The question addressed here was at which strain along [010] under uniaxial stress the band gap of WMo2S6 (Cm) would equal 1.232 eV to within 0.009 eV. It was answered with GFN1-xTB calculations in tblite. The grid of settings comprised -1.5, -0.75, 0, +0.75 and +1.5 % only.

At 0 %, the initial calculation yielded 1.305 eV.

Since the value was above the target and one run gave no indication of direction, a second calculation was performed at −0.75 %, yielding 1.351 eV.

A linear estimate from the last two runs placed the target near +1.19 %, so the next run was made at +1.5 %, the closest available setting. It gave 1.210 eV.

Because the target fell between the results for 0 % and +1.5 %, the search continued at +0.75 %, which lies between them. The result was 1.256 eV.

The settings +0.75 % and +1.5 % are neighbours, and the target of 1.232 eV lay between their results. Neither result fell within the tolerance, so the search ended without a match. The closest was +1.5 % at 1.210 eV. A linear estimate between the two put the target near +1.14 %.